The question to be answered is at which pressure the lattice parameter c of TaVS5 (I4mm) reaches 10.6527 Å, within 0.0300 Å. It is answered by calculations with PBE in GPAW 26.7.0. The settings at which a calculation may be performed are restricted to 0, 1, 2 and 3 GPa.

A starting value of 11.1860 Å is obtained at 0 GPa. The next setting is fixed by the observation that pressure usually shortens the lattice parameters. As the present value is too high, the run is made at 2 GPa. It gives 10.8378 Å. A straight-line estimate from the last two runs gives approximately 3.1 GPa. The nearest possible setting, 3 GPa, is taken, and a value of 10.6366 Å results. Since this lies within the tolerance, no further run is needed.

All runs described above are listed below in the order in which they were carried out.

| pressure (GPa) | c (Å) |
|---|---|
| 0 | 11.1860 |
| 2 | 10.8378 |
| 3 | 10.6366 |